## Which of the crystals that contain gallium has the band gap I want?

My aim was a crystal with a band gap of 4.92 eV, within 0.10 eV, chosen from 8 crystals that contain gallium. I calculated each candidate's band gap in turn with HSE06@PBE in GPAW. Before these calculations, I had relaxed the crystal structures with PBE. For every candidate, the mean atomic mass is already known:

| candidate | mean atomic mass (u) |
|---|---|
| Ga3P2N (Cc) | 47.52 |
| GaN (zinc blende) | 41.87 |
| Al2GaAsN2 (P2_1) | 37.77 |
| Al2GaIn2N5 (Cm) | 42.34 |
| Al2GaN3 (Pm) | 27.62 |
| Ga2Ge2O7 (Fd-3m) | 36.06 |
| Al2GaIn5N8 (Pm) | 50.62 |
| Al5GaN6 (Cm) | 24.06 |

For crystals that contain gallium, earlier results show a clear tendency: a higher mean atomic mass mostly comes with a smaller band gap. I let this guide the choice.

1. I started with Al2GaIn2N5, which gives 2.15 eV.
2. The value is too low, so the next candidate has a lower mean atomic mass: Al5GaN6, at 24.06 u, giving 4.89 eV.

So Al5GaN6 it is, with 4.89 eV. That took two runs.